# The strain along [001] under uniaxial stress at which TiSnS4 (I-4) attains a chosen transverse strain

We next determine the strain along [001] under uniaxial stress that gives TiSnS4 (I-4) a transverse strain of 1.428 %, within 0.200 %, through a series of PBEsol calculations in SIESTA. Runs are available at -3, -1.5, +1.5 and +3 % and at no other settings.

A first run at -1.5 % returns 0.954 %. The value so far is too low. Since a crystal that is stretched in one direction usually shrinks across it, the next run moved to -3 %, which gave 1.832 %. Between -3 % and -1.5 %, two neighbouring settings, the result passes through 1.428 %, yet neither run is within the tolerance. We therefore report -3 % as the closest, at 1.832 %, and note that linear interpolation gives about -2.3 %.